# Search over biaxial strain in the (001) plane for a chosen minimum optical phonon frequency of SiS2 (Ibam)

At which biaxial strain in the (001) plane does the minimum optical phonon frequency of SiS2 (Ibam) come to 78.81 cm⁻¹, within 0.70 cm⁻¹? Calculations with PBE+D3(BJ) in the unnamed code answer this. Results are available for 0, +0.8, +1.6 and +2.4 %, and nowhere in between.

The search opens with a run at 0 %, which gives 83.70 cm⁻¹. Starting from an end of the range produced a value that was too high, so all remaining candidates lie on one side. Next in line is +1.6 %, with a result of 74.71 cm⁻¹. Following a straight line through the last two points, the target should be reached near +0.87 %. At +0.8 %, the closest available setting, the result is 79.11 cm⁻¹. Since this lies within the tolerance of the target, no further runs are needed.